**Finding a chosen substitution energy in one of the lead-doped crystals**

The task is to find a crystal with a substitution energy of 1.43 eV, within 0.20 eV, among 15 lead-doped crystals. Calculations run one by one with PBE in VASP.

The following table gives the distance to the site's neighbours of each candidate. All values come from earlier calculations.

```json
[
  {"candidate": "SiSnC2", "crystal structure": "R3m", "defect": "Pb-doped, cell of 28 atoms", "mean distance to neighbours (Å)": 2.3051},
  {"candidate": "Au4SnBi", "crystal structure": "R3", "defect": "Pb-doped, cell of 24 atoms", "mean distance to neighbours (Å)": 3.3862},
  {"candidate": "ScFeBi2O6", "crystal structure": "R3", "defect": "Pb-doped, cell of 30 atoms", "mean distance to neighbours (Å)": 2.5669},
  {"candidate": "Al6CoAg3", "crystal structure": "P3m1", "defect": "Pb-doped, cell of 30 atoms", "mean distance to neighbours (Å)": 2.6111},
  {"candidate": "TaNbN2", "crystal structure": "Pmma", "defect": "Pb-doped, cell of 32 atoms", "mean distance to neighbours (Å)": 2.4411},
  {"candidate": "Al3GaSb4", "crystal structure": "R3m", "defect": "Pb-doped, cell of 32 atoms", "mean distance to neighbours (Å)": 2.9416},
  {"candidate": "MnPtSb", "crystal structure": "half-Heusler", "defect": "Pb-doped, cell of 24 atoms", "mean distance to neighbours (Å)": 2.7762},
  {"candidate": "Mo3Sb7", "crystal structure": "Im-3m", "defect": "Pb-doped, cell of 40 atoms", "mean distance to neighbours (Å)": 3.0435},
  {"candidate": "Al3CuPt", "crystal structure": "P-3m1", "defect": "Pb-doped, cell of 30 atoms", "mean distance to neighbours (Å)": 2.9366},
  {"candidate": "TaAlB4", "crystal structure": "Pmmm", "defect": "Pb-doped, cell of 24 atoms", "mean distance to neighbours (Å)": 2.6053},
  {"candidate": "AlInCu2O4", "crystal structure": "C2/m", "defect": "Pb-doped, cell of 32 atoms", "mean distance to neighbours (Å)": 2.4421},
  {"candidate": "TaWMoN3", "crystal structure": "R3", "defect": "Pb-doped, +0.75% biaxial strain in the (0001) plane, cell of 24 atoms", "mean distance to neighbours (Å)": 2.4643},
  {"candidate": "VInB2O6", "crystal structure": "R-3", "defect": "Pb-doped, cell of 40 atoms", "mean distance to neighbours (Å)": 2.4422},
  {"candidate": "TiTaSi2C4", "crystal structure": "P3m1", "defect": "Pb-doped, cell of 32 atoms", "mean distance to neighbours (Å)": 2.2379},
  {"candidate": "Ta2Ag2Te3S3", "crystal structure": "Amm2", "defect": "Pb-doped, cell of 30 atoms", "mean distance to neighbours (Å)": 2.8228}
]
```

The search relies on earlier results for lead-doped crystals. In these, the substitution energy is mostly lower where the distance to the site's neighbours is larger.

The search starts with Pb-doped TiTaSi2C4, which gives 4.44 eV. That is too high. Next comes a crystal with a larger distance to the site's neighbours: Pb-doped MnPtSb, at 2.7762 Å. It gives 0.89 eV. A straight line through the last two results puts the target at a distance to the site's neighbours of about 2.6943 Å. Pb-doped Al6CoAg3 comes nearest among those left, at 2.6111 Å. It gives 1.37 eV. This is the crystal that was looked for. The search ends here.